Matching a required density within crystals of space group R-3m

This memo records a search among 12 crystals of space group R-3m for a density of 4.152 g/cm³ within 0.300 g/cm³, calculating one candidate at a time with LDA in VASP.

Each candidate's mean atomic mass is available in advance, as listed:

| candidate | mean atomic mass (u) |
|---|---|
| Bi2TeSe2 | 141 |
| Bi2Se3 | 131 |
| SiGe3 | 61 |
| Na2Cl | 27 |
| CsSe2N | 76 |
| Ti7Mo | 54 |
| MgIn2N2 | 56 |
| PdRh | 105 |
| LaAgS2 | 78 |
| W2B5 | 60 |
| MnS | 43 |
| Sn | 119 |

For crystals of space group R-3m, earlier results show that those with a higher mean atomic mass mostly have a higher density. The next candidate is chosen on this basis.

1. Bi2Se3 is calculated first. Its density is 7.994 g/cm³.
2. The last value is too high. Moving to a lower mean atomic mass, the next candidate is LaAgS2, with 78 u. It gives 6.091 g/cm³.
3. The result is above the target, so the next candidate has a lower mean atomic mass: MgIn2N2, at 56 u. It gives 6.712 g/cm³.
4. Against the rule of thumb, MgIn2N2 moved the result away from the target. The mean atomic mass does not determine the outcome alone. The search goes on. To bring the value down, a crystal with a lower mean atomic mass is taken: Na2Cl, at 27 u. Its result is 1.699 g/cm³.
5. From a straight line through the two latest results, the target corresponds to a mean atomic mass of about 41 u. The next candidate is MnS, at 43 u, with a result of 4.192 g/cm³.

This is the crystal sought, and the search ends.